Which of the crystals that contain magnesium has the wanted minimum direct gap

We search 17 crystals that contain magnesium for one with a minimum direct gap of 2.82 eV. A deviation of up to 0.10 eV is accepted. Each candidate is calculated in turn with TPSS in VASP. The geometries come from an earlier relaxation with r2SCAN, a separate method.

For every candidate, the mean atomic mass is known beforehand. The following table gives it.

| candidate | structure | mean atomic mass (u) |
|---|---|---|
| Mg4SiSnO8 | P3m1 | 26.6 |
| MgSiAs2O8 | Amm2 | 27.5 |
| MgZnO2 | Cm | 30.4 |
| MgZnO2 | R-3m | 30.4 |
| MgCd2HgS4 | Cm | 72.2 |
| LaYMgO4 | I4mm | 45.2 |
| Mg2Zn3CdO6 | Pmmm | 37.8 |
| MgZn2Se3 | Imm2 | 65.3 |
| MgSiSb2O8 | Amm2 | 35.3 |
| Mg4TiSiO8 | P3m1 | 21.5 |
| Mg3Sb2 | Pn-3m | 63.3 |
| MgCd2HgSe4 | Cm | 95.7 |
| Mg6Te4SeS | P3 | 63.9 |
| MgSiP2O8 | Amm2 | 20.2 |
| MgZnCd2Se4 | Cm | 78.8 |
| Mg4SiGeO8 | P3m1 | 23.3 |
| MgZnCd2S4 | Cm | 55.3 |

Earlier results for crystals that contain magnesium help here. In them, mean atomic mass and minimum direct gap mostly move in opposite directions. The choice of candidate follows from this.

Mg6Te4SeS is the first candidate. It gives a minimum direct gap of 2.28 eV.

The value lies below the target. So the next candidate should have a lower mean atomic mass. We take LaYMgO4, whose mean atomic mass is 45.2 u. The result is 2.88 eV.

This crystal meets the target within the tolerance. No further candidates are needed.